This search covers 8 crystals with the cubic perovskite structure that contain iodine. The aim is a volume per atom of 50.6 Å³, within 0.4 Å³, calculated with PET-MAD-S 1.6 in UPET, one crystal after another.

The table below gives the mean atomic mass, known in advance, for each candidate.

| candidate | mean atomic mass (u) |
|---|---|
| KSnI3 | 107.70 |
| TlPbI3 | 158.46 |
| CsGeI3 | 117.25 |
| CsPbI3 | 144.16 |
| CsSnI3 | 126.46 |
| KGeI3 | 98.49 |
| RbPbI3 | 134.67 |
| RbGeI3 | 107.76 |

The choice follows a trend from earlier results: in crystals with the cubic perovskite structure that contain iodine, the mean atomic mass and volume per atom mostly rise together, so a higher mean atomic mass points to a larger volume per atom. The calculation for CsPbI3, our first pick, gives 51.1 Å³. That is too high, so we move to a crystal with a lower mean atomic mass: RbPbI3, at 134.67 u. It gives 50.5 Å³. This is the crystal we want, and the search ends.